Among 13 crystals that contain scandium, one with a minimum direct gap of 2.3 eV (tolerance 0.1 eV) is sought. Each candidate is calculated in turn with PBEsol in ABINIT 10.8.3.

Known formation energies of the candidates, from earlier calculations:

| candidate | structure | formation energy (eV/atom) |
|---|---|---|
| Sc4ZnCdO8 | F-43m | −2.946 |
| Li2ScInO4 | P-3m1 | −2.279 |
| Sc4Te3Se3 | C2 | −1.309 |
| ScInN2 | R-3m | −0.949 |
| MgSc4CdO8 | F-43m | −3.131 |
| ScAl2GaN4 | P4mm | −1.205 |
| ScGaSi2O7 | C2 | −2.820 |
| Sc5InN6 | P-6m2 | −1.622 |
| ScGaO3 | C2/m | −2.785 |
| ScN | P6_3/mmc | −1.980 |
| ScBN2 | Pmn2_1 | −1.353 |
| YSc2In2N5 | Immm | −1.109 |
| Ca2ScNbO6 | P4/mmm | −3.063 |

For crystals that contain scandium, earlier results link a higher formation energy mostly to a smaller minimum direct gap. The next candidate is picked accordingly.

1. For ScAl2GaN4, tried first, the minimum direct gap comes out at 0.7 eV.
2. Too low, hence Li2ScInO4, with formation energy −2.279 eV/atom, which is lower. It gives 2.4 eV.

This matches 2.3 eV within the tolerance, so this crystal is the one looked for.